For HfTi3O8 (C222), the mean nearest-neighbour distance depends on the share of Ti replaced by Nb. Using SevenNet-0 in SevenNet, we search for the share of Ti replaced by Nb that gives 2.0203 Å, within 0.0050 Å. Consider only 0, 33.3, 66.7 and 100 %, since runs at any other setting are not possible here.

A first calculation at 100 % gives 2.0335 Å.

The first value is too high, and it was obtained at an end of the range. Only one direction is left. Setting 66.7 % gives 2.0106 Å.

No available setting meets the tolerance. The target 2.0203 Å falls between the results for 66.7 % and 100 %, which are adjacent settings. The closest result is 2.0106 Å, at 66.7 %. A straight line between the two results gives about 81 % for the target.